Target: an effective electron mass of 0.10 mₑ, within 0.02 mₑ, among 14 crystals that contain gallium. Candidates were calculated one by one with PBE in SIESTA 5.4.2. All structures were relaxed with PBEsol before these calculations.

From earlier calculations, the candidates have the following minimum direct gaps:

```
candidate,minimum direct gap (eV)
AlGa2In3N6 (P31m),0.68
MgAl3GaCdO8 (R3m),3.20
YGaIn2N4 (I-4),1.41
La4GaAgO8 (C2/m),1.64
ZnGa4CdO8 (F-43m),2.12
ScAlGa2N4 (P-42m),3.05
GaInCu2O4 (P-3m1),1.01
Al6GaP7 (R3m),2.28
Li2AlGaO4 (C2/m),5.01
LiGaSeS (Pmn2_1),0.90
MgScGaO4 (R3m),3.34
GaCdSbS4 (I-4),1.36
GaIn2BN4 (Pm),0.84
GaAlSb2 (R3m),0.43
```

Among earlier results for crystals that contain gallium, those with a larger minimum direct gap mostly have a larger effective electron mass, which guides the choice here.

The search starts with ScAlGa2N4, giving 0.28 mₑ.

That is too high, so next is a crystal with a smaller minimum direct gap: YGaIn2N4, at 1.41 eV. It gives 0.24 mₑ.

Too high. A smaller minimum direct gap should help, so GaAlSb2 (0.43 eV) comes next, giving 0.04 mₑ.

A linear estimate from the last two points suggests a minimum direct gap near 0.72 eV. The closest remaining candidate is AlGa2In3N6, at 0.68 eV, giving 0.10 mₑ.

This crystal matches the target of 0.10 mₑ, and the search stops.